This section determines the pressure at which the maximum zone-centre phonon frequency without LO shift of CsCl (rock salt) reaches 104.68 cm⁻¹, within 3.00 cm⁻¹. The question is answered by calculations with PBE in CP2K. Only the settings 0, 1, 2, 3 and 4 GPa are accessible to calculation.

At 2 GPa, the first run produces a value of 118.86 cm⁻¹.

The result lies above the target. Since one run alone does not show which way to go, a further calculation follows at 4 GPa. It yields 139.55 cm⁻¹.

The last two runs, joined by a straight line, indicate the target at roughly 0.6 GPa. The closest setting that can be used is 1 GPa, where the result is 105.56 cm⁻¹.

With this result the target of 104.68 cm⁻¹ is met within the tolerance, and the search is complete.

The complete set of runs is given in the table below, in chronological order.

```
pressure (GPa)  max. phonon at Γ, no LO shift (cm⁻¹)
2                                             118.86
4                                             139.55
1                                             105.56
```